Here the target is a minimum direct gap of 3.1 eV, within 0.2 eV. There are 14 crystals that contain gallium to choose from. We work through them one at a time with HSE06@PBE in GPAW 26.7.0. Before these calculations, each crystal structure had been relaxed with PBE. The mean atomic mass is already known for every candidate. It is listed below.

| candidate | structure | mean atomic mass (u) |
|---|---|---|
| GaAlN2 | Pca2_1 | 31.18 |
| Al2Ga2SiO8 | C2/m | 26.88 |
| GaAuS3 | C2/c | 72.57 |
| GaBiO3 | C2/m | 65.34 |
| Ga4P3F3 | C2 | 42.88 |
| AlGa4N5 | Cm | 37.59 |
| GaBSbP | R3m | 58.32 |
| Ga6As5P | P3m1 | 68.66 |
| AlGaO3 | R3c | 28.94 |
| YAlGa2N4 | Pm | 38.92 |
| Ga2AsP | P2_1/m | 61.34 |
| GaIn3O6 | R-3 | 51.02 |
| Al4Ga3As6P | Cm | 56.97 |
| GaBAs2 | P-4m2 | 57.59 |

We use a rule from earlier results for crystals that contain gallium. A higher mean atomic mass usually comes with a smaller minimum direct gap. This guides the choice.

Our first choice is GaBAs2. The calculation gives 1.4 eV.

Too low. The next candidate should have a lower mean atomic mass. We take YAlGa2N4 (38.92 u), which gives 2.8 eV.

Drawing a straight line through the last two results suggests a mean atomic mass of about 34.92 u. Next is AlGa4N5, which comes nearest with 37.59 u. It returns 3.2 eV.

This is the crystal we were looking for.